### Looking through point defects in crystals that contain gallium for a set value of defect formation energy

Runs with PBE in VASP 6.6.1 are made on 14 point defects in crystals that contain gallium, one candidate at a time, to find one with a defect formation energy of 3.464 eV to within 0.200 eV.

From earlier work, the maximum shift of a host atom of each candidate is as follows.

\begin{tabular}{lrrr}
\hline
candidate & crystal structure & defect & max. shift of a host atom (Å) \\
\hline
Ga2InN3 & P6\_3mc & In vacancy, cell of 35 atoms & 0.21 \\
Al4Ga3As7 & R3m & As vacancy (site 1 of 7), cell of 41 atoms & 0.37 \\
Al2GaInO6 & R3 & O vacancy (3-fold site), cell of 39 atoms & 0.48 \\
GaIn3P4 & P-4m2 & P vacancy (next to 4 In), +1.6\% biaxial strain in the (001) plane, cell of 31 atoms & 0.20 \\
Ga4As3P & I-42m & Ga-on-As antisite (site 1 of 2), cell of 32 atoms & 0.06 \\
GaAlP2 & R3m & Al-on-P antisite (next to 1 Al and 3 Ga), cell of 28 atoms & 0.19 \\
AlGa2Sb2P & P3m1 & Al vacancy, cell of 23 atoms & 0.29 \\
AlGa4InN6 & P3m1 & In-on-Ga antisite (site 2 of 4), cell of 36 atoms & 0.19 \\
InGaZnO4 & R3m & Zn-on-Ga antisite, cell of 28 atoms & 0.10 \\
AlGaAsN & R3m & Al-on-Ga antisite, cell of 28 atoms & 0.04 \\
Al2GaSb3 & P3m1 & Al vacancy (site 1 of 2), cell of 23 atoms & 0.35 \\
Al3GaSb3As & R3m & As vacancy, cell of 31 atoms & 0.91 \\
GaIn5N6 & P3m1 & N vacancy (site 5 of 6), cell of 35 atoms & 0.18 \\
Al2GaInN4 & P-42m & Ga vacancy, cell of 31 atoms & 0.29 \\
\hline
\end{tabular}

The choice is steered by earlier results for point defects in crystals that contain gallium, in which maximum shift of a host atom and defect formation energy mostly rise together, a larger maximum shift of a host atom going with a higher defect formation energy.

We begin with the Ga vacancy in Al2GaInN4. Its defect formation energy is calculated as 6.641 eV. Since that is too high, the Al-on-Ga antisite in AlGaAsN is run next for its smaller maximum shift of a host atom (0.04 Å). It gives -0.732 eV. On a straight line through the last two results, the target would lie at a maximum shift of a host atom of roughly 0.18 Å. Among the remaining candidates the N vacancy in GaIn5N6 comes closest, with 0.18 Å. It gives 1.520 eV. As the result is below the target, the next candidate should have a larger maximum shift of a host atom. The In vacancy in Ga2InN3, at 0.21 Å, comes out at 5.416 eV. Above target, hence a candidate with a smaller maximum shift of a host atom: the Al-on-P antisite in GaAlP2, with 0.19 Å, giving 3.454 eV. That matches the target of 3.464 eV. Search closed after five runs.